At which biaxial strain in the (110) plane does the volume per atom of Nb2Ru9Mo (P4/mmm) come to 14.04 Å³, within 0.04 Å³? This is determined here with PBE calculations carried out in Quantum ESPRESSO. It should be kept in mind that the runs are restricted to the settings -4.5, -3, -1.5 and 0 %.

As a starting point, a run at 0 % yields 14.57 Å³.

Stretching a crystal usually gives it more volume, as is known from physics. With the current value too high, this fixes the side on which the next setting lies, and -3 % was therefore run. Its result was 14.02 Å³.

With this result the target of 14.04 Å³ is met within the tolerance, and the search ends.